Out of 9 crystals of space group I2_12_12_1, I want one whose minimum direct gap comes to 5.47 eV within 0.10 eV. The calculations use HSE06@PBE in GPAW, and I do them for one candidate at a time. I did not relax the structures in this step. They had been relaxed with PBEsol beforehand.

For each candidate I already have the mean atomic mass:

| candidate | mean atomic mass (u) |
|---|---|
| SiGePbN4 | 52 |
| MgZnSiO4 | 26 |
| NaInTeS | 74 |
| InAgTeS | 96 |
| HfSiGeN4 | 48 |
| ZrSiGeN4 | 35 |
| SiGeSnN4 | 39 |
| GaInAsP | 73 |
| InAgAsCl | 83 |

Earlier results for crystals of space group I2_12_12_1 show that those with a higher mean atomic mass mostly have a smaller minimum direct gap. This relation guides the choice among the candidates.

1. First run: HfSiGeN4, giving 4.35 eV.
2. Since the result is below the target, I picked a crystal with a lower mean atomic mass: ZrSiGeN4, at 35 u. It gives 4.38 eV.
3. That is too low, so the next candidate should have a lower mean atomic mass. I chose MgZnSiO4, whose mean atomic mass is 26 u. It gives 5.41 eV.

That matches the target of 5.47 eV, and the search ends after three runs.